**Selecting from crystals of space group R3 by minimum direct gap**

Among 11 crystals of space group R3, one with a minimum direct gap of 0.5 eV is sought. The tolerance is 0.1 eV. Candidates are calculated one after another with PBEsol in SIESTA.

The table shows the volume per atom for each candidate. These values were obtained in earlier calculations.

```
candidate   volume per atom (Å³)
LiAlSn2O6                  10.80
NaLiNb2Se6                 23.08
Hf2InCuO6                  12.37
ScAl3O6                     9.27
ScIn3O6                    12.67
InSnPS6                    20.29
Cd2GeSnO6                  11.62
LiHf2BiO6                  12.85
NaLiNb2O6                  11.40
Al2GaInO6                   9.94
ScAl2GaO6                   9.67
```

Within crystals of space group R3, the minimum direct gap is mostly smaller where the volume per atom is larger. This rule from earlier results directs the search. A first calculation for NaLiNb2O6 yields a minimum direct gap of 3.1 eV. The value is above the target. The next candidate should have a larger volume per atom. InSnPS6 has 20.29 Å³, and it gives 0.8 eV. The straight line through the last two results points to a volume per atom of about 21.45 Å³. The next candidate is NaLiNb2Se6, at 23.08 Å³. Its value is 0.5 eV. The result matches the target of 0.5 eV within the tolerance. The search ends with this crystal.